Task: find which of 11 crystals of space group Pm-3n has a volume per atom of 25.61 Å³, within 0.20 Å³. The volume per atom is calculated for one candidate at a time with PBEsol in GPAW. Known mean atomic mass for all candidates:

| candidate | mean atomic mass (u) |
|---|---|
| LiTa3 | 137.45 |
| Cr3Si | 46.02 |
| TaW3 | 183.12 |
| Re3Ge | 157.81 |
| V3Si | 45.23 |
| VPb3 | 168.14 |
| AlMo3 | 78.71 |
| Nb3Ge | 87.84 |
| Ta3Si | 142.73 |
| GaW3 | 155.31 |
| Cr3Ga | 56.43 |

In earlier results on crystals of space group Pm-3n, mean atomic masses and volumes per atom mostly rise together, a higher mean atomic mass going with a larger volume per atom. The search relies on this.

Run 1: LiTa3, giving 16.77 Å³.

Next, with a higher mean atomic mass: VPb3 (168.14 u), giving 25.56 Å³.

This crystal is the match, found after two runs.